We want to find the biaxial strain in the (0001) plane at which WS2 (P6_3/mmc) has a minimum direct gap of 1.74 eV, within 0.01 eV. To find it, we use calculations with LDA, carried out in FLEUR. The crystal structures were relaxed beforehand with PBE+D3(BJ), a different method from the one used for these values. Calculations are available only at the following settings: -0.5, 0, +0.5 and +1 %.

A first run at 0 % yields 1.81 eV. Too high, then. One result alone does not show the direction, so the next run is at -0.5 %. The result is 1.88 eV. A straight line through the last two runs reaches the target at about +0.50 %. The nearest available setting is +0.5 %, which gives 1.74 eV. This meets the target. At +0.5 % the value is 1.74 eV, and the search took three runs.

For reference, the runs described above are collected in the following table, in the order they were carried out.

```
strain (%)  minimum direct gap (eV)
0                              1.81
-0.5                           1.88
0.5                            1.74
```